### Searching crystals of three elements for a target minimum direct gap

The aim is to find, among 11 crystals of three elements, one with a minimum direct gap of 1.302 eV to within 0.100 eV. I compute the minimum direct gap for one candidate at a time using RPBE in VASP 6.6.1. The structures used here had been relaxed beforehand with PBE, a different method.

The mean atomic mass is already known for every candidate and is listed below.

```
candidate  structure  mean atomic mass (u)
ScNbO4         P-4m2                  33.6
ZnCdO2            Cm                  52.4
Cd2SiO4       I4/mmm                  45.3
SiGe5N8         R-3m                  35.9
Pb2TeSe         R-3m                 155.2
Cd2SeS            Cm                  84.0
SiGeO4            C2                  27.5
TaSbO5          I4mm                  54.7
SiGeO4          P2/c                  27.5
AgBF4           Cmcm                  32.4
MgNb2O6     P4_2/mnm                  34.0
```

Among crystals of three elements, a higher mean atomic mass has mostly gone with a smaller minimum direct gap in earlier results, and I rely on this to choose among the candidates. A first calculation for Pb2TeSe yields 0.716 eV. The result falls short of the target. I therefore choose Cd2SeS, whose mean atomic mass is lower at 84.0 u, and obtain 0.911 eV. With the result below the target, I move to TaSbO5, whose mean atomic mass of 54.7 u is lower. The calculation gives 1.997 eV. For a target of 1.302 eV, the results so far narrow the expected mean atomic mass to the interval from 54.7 u to 84.0 u. None of the untried candidates lies within this interval, and the search therefore ends without a hit. The best result, obtained for Cd2SeS, was 0.911 eV.